### Determination of the biaxial strain in the (0001) plane at which Li2Ta3NbAg2O12 (R3) attains a target volume per atom

For Li2Ta3NbAg2O12 (R3), the biaxial strain in the (0001) plane giving a volume per atom of 11.398 Å³, with a tolerance of 0.020 Å³, was searched for. The calculations were carried out at the PBEsol level using VASP. No runs can be carried out except at -1.6, -0.8, 0, +0.8 and +1.6 %.

The starting point was −1.6 %, for which 11.195 Å³ was found. So far the result is too low. It is known that stretching a crystal usually gives it more volume. Accordingly, 0 % is chosen as the next setting, and 11.410 Å³ is obtained. This lies within the tolerance, and the search is ended. An exact value of 11.398 Å³ would, by interpolation between the runs, correspond to about −0.089 %.